**Dependence of the effective hole mass of Ti2ZnGeO6 (R3) on biaxial strain in the (0001) plane**

The aim is to find the biaxial strain in the (0001) plane at which the effective hole mass of Ti2ZnGeO6 (R3) reaches 2.94 mₑ, within 0.20 mₑ. Calculations with PBE in CP2K are used to answer this. For the relaxation of the structures, which was done first, r2SCAN was used. Runs can be carried out at -3, -2, -1 and 0 %, and at no other settings.

At 0 %, the initial calculation yields 5.86 mₑ. Because the opening run at the extreme end of the range already produced a value above the target, the search could move in one direction only. At −2 % the result was 3.95 mₑ.

From a straight line through the latest two points, the target is expected at about −3.1 %. The next run therefore uses −3 %, the closest available setting, and yields 2.84 mₑ. In total three runs were needed, as this result falls within the tolerance.

A complete record of the runs, in the order they were made, is given below.

| strain (%) | hole mass (mₑ) |
|---|---|
| 0 | 5.86 |
| −2 | 3.95 |
| −3 | 2.84 |